## Search for the strain along [0001] under uniaxial stress that yields a target volume per atom in ZnCdSe2 (P3m1)

The strain along [0001] under uniaxial stress required for the volume per atom of ZnCdSe2 (P3m1) to reach 25.86 Å³, within a tolerance of 0.01 Å³, is located by a series of PET-MAD-S 1.6 runs in UPET 0.3.1. The search was confined to the discrete settings 0, +0.5, +1 and +1.5 %.

An initial run at +1 % yields 25.81 Å³. The value obtained so far was too low. Since stretching a crystal usually gives it more volume, the search was moved to +1.5 %, where 25.86 Å³ was obtained. With this value, the target of 25.86 Å³ is reached within the tolerance after two runs, and the search was stopped.